Our aim is a density of 6.58 g/cm³ for ZrC (rock salt), within 0.02 g/cm³. The setting to vary is the biaxial strain in the (001) plane, and each run is a PET-OMAD-S calculation in UPET 0.3.1. Runs can be done at -1.5, 0, +1.5 and +3 %, but not at any setting in between or beyond.

The search begins at −1.5 %, with a result of 6.91 g/cm³. The value we have is too high, and we know that stretching a crystal usually lowers its density. That points us to 0 %. This run gives 6.74 g/cm³.

From a straight line through the two latest results, the target should be reached at about +1.4 %. Running at +1.5 %, the nearest option, gives 6.58 g/cm³. With 6.58 g/cm³ at +1.5 %, the target of 6.58 g/cm³ is met after three runs.